MgAl2C2 (P-3m1): setting the band gap through the choice of biaxial strain in the (11-20) plane

The aim was a band gap of 1.49 eV for MgAl2C2 (P-3m1), to within 0.01 eV, by adjusting the biaxial strain in the (11-20) plane. The calculations used PBEsol in Quantum ESPRESSO 7.5. The available settings are limited to -2.4, -1.6, -0.8 and 0 %, so the answer has to be taken from among these.

At -1.6 %, the calculation gives 1.56 eV. Because the result is too high and the trend is not yet known, I ran a second calculation at 0 %. The result was 1.66 eV. Linearly, the target would be reached at about -2.72 %. The nearest setting available is -2.4 %, and it yields 1.49 eV. With the result inside the tolerance, the search stops at this point.